Suppose we need an ionisation energy of 4.593 eV, within 0.080 eV, and have 12 films with (110) faces to choose from. Using r2SCAN in GPAW 26.7.0, we calculate the ionisation energy of one candidate after another. Here is the band gap of each candidate, as found in earlier calculations.

```
candidate,crystal structure,film,band gap (eV)
HfSi2C3(110),Cmc2_1,14.9 Å,0.670
TiRuTe(110),half-Heusler,4.3 Å,0.266
AlAs(110),zinc blende,14.1 Å,1.226
MgTe2(110),Pa-3,5.0 Å,1.296
NaSbO2(110),C2/c,9.2 Å,2.228
InSb(110),zinc blende,9.2 Å,0.993
Cd3TeSe2(110),Cmc2_1,8.7 Å,1.911
Mg2Si(110),antifluorite,4.5 Å,0.858
AlP(110),zinc blende,9.7 Å,1.404
Al7Sb2As5(110),–,"14 Å, Sb at the surface",0.638
CuSi2N3(110),Cmc2_1,9.5 Å,2.377
LiI(110),rock salt,10.6 Å,4.234
```

We can use a trend from earlier results: in films with (110) faces, a larger band gap usually comes with a higher ionisation energy.

1. First comes LiI(110): 6.027 eV.
2. Too high. We pick a crystal with a smaller band gap, CuSi2N3(110) (2.377 eV), and get 4.575 eV.

That is close enough to the target of 4.593 eV, so this crystal is the answer.